## What biaxial strain in the (001) plane gives FeS2 (Pnnm) the wanted mean nearest-neighbour distance

Question: at which biaxial strain in the (001) plane does the mean nearest-neighbour distance of FeS2 (Pnnm) reach 2.2661 Å, within 0.0030 Å? I answer it with r2SCAN calculations in GPAW. My calculations are restricted to -1.5, 0, +1.5 and +3 %, so the answer has to come from those runs.

I start at 0 %, which gives 2.2248 Å. The value so far is too low. Since stretching a crystal usually moves its atoms apart, I moved to +3 %, which gives 2.2665 Å.

That is within the tolerance, so I stop here after two runs. For exactly 2.2661 Å, interpolation between the runs gives a setting of about +2.97 %.